Among 10 films that contain tantalum, one is sought whose work function equals 4.607 eV to within 0.050 eV. Calculations with r2SCAN in the unnamed code are made for a single candidate at a time. Earlier calculations give the following values of mean nearest-neighbour distance for the candidates.

| candidate | crystal structure | film | mean nearest-neighbour distance (Å) |
|---|---|---|---|
| TaNbN(100) | P4/nmm | 7.9 Å | 2.1305 |
| TaNb2VRu4(010) | – | 12 Å, V at the surface | 2.5686 |
| TiTaC2(110) | P4/mmm | 11.0 Å | 2.1262 |
| TaAlCo2(110) | Heusler | 6.2 Å | 2.4930 |
| YTaC2(10-10) | R-3m | 4.7 Å | 2.1258 |
| TaMo3N4(10-10) | P-3m1 | 12.3 Å | 2.1357 |
| TaC(110) | rock salt | 4.7 Å | 2.1749 |
| ZrTa2C3(11-20) | P-3m1 | 9.6 Å | 2.1719 |
| TaNb3S8(100) | Cmmm | 4.2 Å | 2.3923 |
| ZrTa3C4(010) | P2_1/m | 6.4 Å | 2.1074 |

Previous results show a tendency, within films that contain tantalum, for a larger mean nearest-neighbour distance to go with a larger work function. This informs the order in which candidates are examined. First to be calculated is TiTaC2(110), with a work function of 3.629 eV. Since the result is below the target, TaNb3S8(100) is chosen next for its larger mean nearest-neighbour distance of 2.3923 Å. Its result is 5.466 eV. This is too high, so a crystal with a smaller mean nearest-neighbour distance comes next: TaMo3N4(10-10), whose mean nearest-neighbour distance is 2.1357 Å. It gives 4.656 eV. That matches the target of 4.607 eV to within tolerance, so this crystal is the one sought, found after three runs.